Data on GaAlP2 (R3m): biaxial strain in the (0001) plane and the resulting band gap

The question is which biaxial strain in the (0001) plane gives GaAlP2 (R3m) a band gap of 0.946 eV, within 0.020 eV. It is answered by calculations with PBEsol, carried out in Quantum ESPRESSO 7.5. Calculations are available only at the following settings: -3.6, -2.4, -1.2 and 0 %.

Starting at 0 %, the result is 1.395 eV. The search proceeds to -2.4 % and obtains 1.138 eV. This follows from the first run, made at the edge of the range, having returned too high a value, which left only one side to explore. A straight line through the last two runs reaches the target at about -4.2 %. The nearest available setting is -3.6 %, which gives 0.955 eV. This is within the tolerance, and the search ends after three runs.

For reference, the runs described above are tabulated here in the order in which they were performed.

| strain (%) | band gap (eV) |
|---|---|
| 0 | 1.395 |
| -2.4 | 1.138 |
| -3.6 | 0.955 |